Calculations with PBEsol in CP2K are used to find out at which biaxial strain in the (010) plane the minimum direct gap of TaNbO5 (Pmc2_1) equals 2.697 eV, within 0.007 eV. Only the following settings are available for runs: -1.2, 0, +1.2 and +2.4 %.

At +2.4 %, the starting point, the result is 2.655 eV. An initial calculation at the limit of the range gave a value below the target. Only settings in one direction are therefore left, and +1.2 % follows with 2.698 eV. We have reached the target of 2.697 eV within the tolerance, which ends the search.